The task is to find the pressure at which BaZrO3 (cubic perovskite) has a shortest interatomic distance of 2.061 Å, to within 0.010 Å. I use PBE in the unnamed plane-wave code for the runs. Only the following settings can be used for a run: -2, -1, 0, 7, 15, 30, 50, 75 and 100 GPa.

The run at -1 GPa comes first and gives 2.118 Å. The value so far is too high. Since pressure usually brings the atoms closer together, I moved to 15 GPa, which gave 2.056 Å. With that, the target is met and no further runs are needed. Exactly 2.061 Å would lie at about 13.71 GPa, interpolated between the runs.